The band gap of SnSiO4 (Cmmm) was to be brought to 4.06 eV, within 0.02 eV, by choice of the strain along [100] under uniaxial stress. The runs used G0W0@PBE in VASP 6.6.1. Relaxation of the structures had been done with PBEsol, ahead of the calculations listed here. The set of settings was fixed in advance at -1.6, -0.8, 0, +0.8 and +1.6 %, so runs could be made at these values only.

A first run at 0 % gave 4.14 eV. Too high so far. One run alone could not show the direction, and a second was made at +1.6 %, with 3.97 eV.

The last two runs, joined by a straight line, met the target near +0.75 %. The next run used +0.8 %, as near as was available, and gave 4.05 eV. That met the target of 4.06 eV within the tolerance, so the search stopped.